A substitution energy to order: picking from arsenic-doped crystals that contain sulfur

The search covers 10 arsenic-doped crystals that contain sulfur, looking for one with a substitution energy of 3.74 eV, within 0.05 eV. Each candidate is calculated separately with PBEsol in the unnamed code.

Earlier calculations give the change in volume per atom of each candidate, as listed below.

```
candidate    crystal structure                      defect  change in volume (%)
Cd3SeS2                  P-3m1  As-doped, cell of 24 atoms                 0.984
HgS                zinc blende  As-doped, cell of 54 atoms                 0.447
BeCd3S4                  P-43m  As-doped, cell of 32 atoms                 0.801
CdHg2Se2S               Cmc2_1  As-doped, cell of 36 atoms                 0.432
Pb3SeS2                 I4/mmm  As-doped, cell of 30 atoms                -0.220
PtTeS                       Cm  As-doped, cell of 36 atoms                -1.330
ZnS                     P6_3mc  As-doped, cell of 32 atoms                 1.934
Mg2Pb4Se3S3                 Cm  As-doped, cell of 24 atoms                 0.003
MgCd5S6                   P3m1  As-doped, cell of 36 atoms                 0.587
ZnHgS2                    P3m1  As-doped, cell of 36 atoms                 0.536
```

Among arsenic-doped crystals that contain sulfur, a larger change in volume per atom has mostly gone with a higher substitution energy in earlier results, and the search uses this to pick candidates.

The first candidate is As-doped BeCd3S4, with a substitution energy of 2.52 eV.

The result lies below the target. We move to a crystal with a larger change in volume per atom, As-doped ZnS (1.934 %), and get 3.76 eV.

That is close enough to the target to end the search, after two runs, with this crystal.